For KF (rock salt), the question is which share of K replaced by Rb gives a Debye temperature of 256.7 K, with a tolerance of 4.0 K. The runs use PET-OMAD-S in UPET 0.3.1. Calculations are available only at 0, 25, 50, 75 and 100 %.

A first run at 0 % yields 328.6 K.

The search began at the end of the range of settings, where the result came out too high. This leaves settings on one side only. With 25 % the calculation gives 290.9 K.

A straight line through the last two runs reaches the target at about 48 %. The nearest available setting is 50 %, which gives 266.2 K.

The last step helped but fell short, so 100 %, further on, comes next. It yields 230.3 K.

With the target between the results at 50 % and 100 %, 75 % is chosen next, between the two. It yields 244.4 K.

Neither 50 % nor 75 % gives a result within the tolerance, even though they are neighbours and the target of 256.7 K lies between their results. The closer one is 50 %, at 266.2 K. A straight-line estimate puts the target at about 61 %.